The question now is at which biaxial strain in the (001) plane the minimum direct gap of BeSO4 (I-4) reaches 7.166 eV, to within 0.010 eV. I answer it with PBEsol calculations in VASP. The runs I have available cover -2.4, -1.2, 0, +1.2 and +2.4 % and nothing in between.

To start, I take +1.2 % and get 7.098 eV.

This falls short of the target. To see which way the value moves, I add a run at +2.4 % and get 7.035 eV.

If the value changed linearly, the target would be reached at about -0.1 %. The closest available setting is 0 %. It gives 7.160 eV.

This is close enough to the target of 7.166 eV, and the search ends after three runs.